Finding a crystal with a set electron affinity among films that contain phosphorus

We search 13 films that contain phosphorus for an electron affinity of 5.03 eV, within 0.05 eV, running r2SCAN in GPAW for one candidate at a time. The geometries were taken from an earlier relaxation with PBEsol. For each candidate, the band gap from earlier calculations is listed here.

| candidate | crystal structure | film | band gap (eV) |
|---|---|---|---|
| AlP(10-10) | wurtzite | 13.4 Å | 2.1 |
| YInP2(110) | – | 8 Å, Y at the surface | 0.8 |
| Ga5Sb2P3(110) | – | 10 Å, Sb at the surface | 0.1 |
| GaIn2P3(100) | I-4m2 | 4.0 Å | 1.8 |
| Ga4InAs2P3(010) | Cm | 7.9 Å | 1.4 |
| AlGa2As2P(010) | Imm2 | 5.9 Å | 0.6 |
| GaInSbP(11-20) | P3m1 | 6.3 Å | 0.9 |
| Ga2AsP(100) | Pmn2_1 | 3.9 Å | 2.0 |
| Al2GaInP4(010) | Cm | 7.9 Å | 1.7 |
| AlGaBP3(010) | Imm2 | 3.6 Å | 1.6 |
| AlGa2AsP2(100) | I-4m2 | 5.9 Å | 0.5 |
| Al2Ga3AsP4(010) | Cm | 3.9 Å | 2.2 |
| AlGaPN(11-20) | P3m1 | 6.9 Å | 2.0 |

Among films that contain phosphorus, a larger band gap has mostly gone with a smaller electron affinity in earlier results, and this guides which candidate we try.

We start with GaIn2P3(100). Its electron affinity comes out as 3.73 eV.

Because the result is too low, AlGa2AsP2(100) is calculated next. Its band gap of 0.5 eV is smaller, and it yields 5.02 eV.

That matches the target within the tolerance. This crystal is the one we were looking for.